# Finding the biaxial strain in its plane that gives Al2SeS (single layer) the desired minimum direct gap

Calculations with PBEsol in FLEUR were used to determine at which biaxial strain in its plane the minimum direct gap of Al2SeS (single layer) comes to 2.649 eV, within 0.007 eV. The calculations start from structures that had already been relaxed with PBE. Runs are available at -2, -1, 0, +1 and +2 % and at no other settings, which means the setting in question can only be one of these.

The search begins at 0 %, where the result is 2.591 eV. Being too low, this value calls for a second run to settle the direction, made at −2 % and giving 2.652 eV. Since the value is within the tolerance, the search ends at this run, having used two runs in total.